## Band gap of HfSeS (P3m1) as a function of number of layers

Target: band gap of HfSeS (P3m1) equal to 0.25 eV (tolerance 0.03 eV). Varied: number of layers. Method: vdW-DF-cx, SIESTA. The calculations use structures previously relaxed with PBE+D3(BJ). The data set contains runs at 1, 2, 3 and 5 layers and at no other settings.

Starting value: 0.73 eV at 1 layer. After the first run, at a boundary setting, the value exceeded the target. The search continues on the one remaining side with 2 layers, which yields 0.57 eV. The previous step was too small. Going further, to 5 layers, gives 0.23 eV. This is within the tolerance, and the search ends.